This entry records a search among 13 crystals of two elements for one with an effective hole mass of 0.33 mₑ, to within 0.08 mₑ. Candidates are calculated one after another using LDA in GPAW 26.7.0. All calculations start from geometries relaxed with PBE. The table below lists the band gap of the candidates, taken from previous calculations.

| candidate | structure | band gap (eV) |
|---|---|---|
| BP | R-3m | 0.7 |
| GeO2 | P6_322 | 3.0 |
| MgTe | P6_3mc | 2.1 |
| MgS | P6_3mc | 3.1 |
| GaP | wurtzite | 1.2 |
| Si3N4 | P31c | 4.5 |
| SrF2 | Pnma | 6.6 |
| AlN | wurtzite | 4.0 |
| ZnS | P6_3mc | 1.8 |
| CdTe | wurtzite | 0.4 |
| CaF2 | Pnma | 7.1 |
| Nb2O5 | Pmm2 | 1.3 |
| Si5Ge | P3m1 | 0.5 |

The choice is guided by a trend seen in earlier results for crystals of two elements: where the band gap is larger, the effective hole mass is mostly larger as well.

For CdTe, the first candidate, the calculation gave 0.11 mₑ. Too low. Following the rule of thumb, GaP was chosen next for its larger band gap of 1.2 eV, and it gave 0.22 mₑ. Drawing a straight line through the previous two results pointed to a band gap of about 2.0 eV. Among those left, MgTe (2.1 eV) was closest. Its result was 0.43 mₑ. A linear estimate from the last two results placed the target at a band gap of about 1.7 eV. The nearest candidate left was ZnS (1.8 eV), which gave 0.36 mₑ. The result matches the target of 0.33 mₑ, so this is the crystal that was looked for. The search took four runs.